We want to find the biaxial strain in the (0001) plane at which AlInCdO4 (R3m) has a density of 5.849 g/cm³, to within 0.010 g/cm³. The calculations use SevenNet-l3i5 in SevenNet. In this set of calculations, runs are possible at -0.75, 0, +0.75 and +1.5 % and nowhere in between.

Our first calculation is at 0 %, and it gives 5.932 g/cm³.

So far the result is too high. We know that stretching a crystal usually lowers its density. That points us to +1.5 %, and this run gives 5.832 g/cm³.

The target now lies between the results at 0 % and +1.5 %, so we try +0.75 %, which lies in between. It gives 5.881 g/cm³.

There is no setting that meets the target. It lies between the results for +0.75 % and +1.5 %, and neither is close enough. We keep +1.5 % as the closest, with 5.832 g/cm³, and note that a linear interpolation gives about +1.24 % for 5.849 g/cm³.